A hunt through crystals that contain indium for a given band gap

This search runs through 14 crystals that contain indium, one B3LYP calculation in VASP at a time, until a band gap of 1.812 eV, within 0.100 eV, turns up. All calculations start from crystal structures that PBEsol has already relaxed. We already know the mean atomic mass for all candidates. Here are the values.

| candidate | mean atomic mass (u) |
|---|---|
| ScGa2InN4 (P-42m) | 44.4 |
| Al3Ga2InAs6 (Cm) | 65.4 |
| InHO2 (Pmn2_1) | 37.0 |
| In2CdS4 (spinel) | 67.2 |
| Sc2AlInN4 (Cm) | 36.0 |
| ScAl3In2N6 (P31m) | 36.6 |
| InGaZnO4 (R3m) | 44.8 |
| Al4In4SbAs3P4 (Cm) | 64.9 |
| ScGaIn2Sb4 (P3m1) | 103.9 |
| AlIn2Sb3 (P3m1) | 103.7 |
| KIn3Sb2Te2 (P-4m2) | 110.3 |
| AlIn2N3 (P3m1) | 49.8 |
| AlGaInSb3 (P3m1) | 96.1 |
| ScGaInN3 (P3m1) | 45.3 |

For crystals that contain indium, earlier results link the two properties in opposite directions: where the mean atomic mass is higher, the band gap is mostly smaller. That pattern steers the search. Sc2AlInN4 goes first, with a band gap of 2.908 eV. Since the value lies above the target, we choose Al4In4SbAs3P4 for its higher mean atomic mass, 64.9 u. Its result is 1.773 eV. The result meets the target of 1.812 eV, so this crystal is the answer.